The aim is to find, among 10 crystals that contain niobium, one with a formation energy of -0.514 eV/atom to within 0.090 eV/atom. I compute the formation energy for one candidate at a time using PBEsol in VASP.

The volume per atom of each candidate is known from earlier calculations and is listed in the table below.

```json
[
  {"candidate": "KNaTaNbO6 (R3m)", "volume per atom (Å³)": 12.53},
  {"candidate": "TiTaNbRu3 (Amm2)", "volume per atom (Å³)": 15.01},
  {"candidate": "NbAlP2Cl2 (P2/m)", "volume per atom (Å³)": 18.23},
  {"candidate": "TiNb5CN5 (P4mm)", "volume per atom (Å³)": 10.41},
  {"candidate": "Sc5Nb (Pmm2)", "volume per atom (Å³)": 21.94},
  {"candidate": "ZrHfNb2Si4 (Pmmm)", "volume per atom (Å³)": 16.32},
  {"candidate": "TaNbRuW (F-43m)", "volume per atom (Å³)": 15.84},
  {"candidate": "Nb2VSnO8 (Imm2)", "volume per atom (Å³)": 11.51},
  {"candidate": "Ti3Nb2N5 (R-3m)", "volume per atom (Å³)": 9.79},
  {"candidate": "NbAlPb2O6 (P4/mmm)", "volume per atom (Å³)": 12.12}
]
```

I guide the selection by a trend seen in earlier results for crystals that contain niobium: a larger volume per atom mostly comes with a higher formation energy. I start with KNaTaNbO6, whose formation energy comes out as -2.674 eV/atom. The value lies below the target, so I select NbAlP2Cl2, with a larger volume per atom of 18.23 Å³. I find -0.508 eV/atom. This crystal matches the target of -0.514 eV/atom within the tolerance, so it is the one I was looking for. The search took two runs.